Setting the mean nearest-neighbour distance of FeNi3 (Cu3Au type) through the pressure

The mean nearest-neighbour distance of FeNi3 (Cu3Au type) should reach 2.4475 Å, within 0.0010 Å. The pressure needed for this is found from PBEsol calculations in VASP. Calculations are available only at the following settings: 0, 2.5, 5 and 7.5 GPa.

A first run is made at 0 GPa. It gives 2.4654 Å. Because pressure usually brings the atoms closer together and the value so far is too high, 5 GPa is the setting to try next. It gives 2.4481 Å. The result meets the target of 2.4475 Å within the tolerance, so no further run is needed. The search took two runs.